Determination of the biaxial strain in the (001) plane at which ZrO2 (P4_2/nmc) attains a given minimum optical phonon frequency

Calculations with PBEsol in Quantum ESPRESSO are used to determine the biaxial strain in the (001) plane at which the minimum optical phonon frequency of ZrO2 (P4_2/nmc) equals 139.01 cm⁻¹, within 5.00 cm⁻¹. It is assumed that runs are possible at -2.4, -1.2, 0, +1.2 and +2.4 % and at no other settings.

The first run, at 0 %, gives 115.06 cm⁻¹. This is too low, and from a single run the direction of the next step cannot be known. A second run is therefore made at −2.4 %, giving 149.35 cm⁻¹. A straight-line estimate from the last two runs gives approximately −1.7 %. The nearest possible setting, −1.2 %, is taken, and a value of 137.07 cm⁻¹ results. The result agrees with the target within the tolerance, so the search is stopped after three runs.

A summary of all runs is given in the following table, arranged in the order in which they were made.

```
strain (%)	min. optical phonon at Γ (cm⁻¹)
0	115.06
-2.4	149.35
-1.2	137.07
```